Finding the share of Si replaced by Ge that gives Si2N2O (Cmc2_1) a chosen formation energy

We want the share of Si replaced by Ge that brings the formation energy of Si2N2O (Cmc2_1) to -1.3890 eV/atom, to within 0.0500 eV/atom. Calculations with SevenNet-0 in SevenNet are used to find it. Runs are limited to 0, 25, 50, 75 and 100 %, and no other setting can be chosen.

We start at 0 % and obtain -1.6882 eV/atom.

Since the first run already sat at one end of the range and fell short, the search can only continue in one direction. The next run uses 25 % and returns -1.4130 eV/atom. That is close enough to -1.3890 eV/atom to fall within the tolerance, and the search stops after two runs.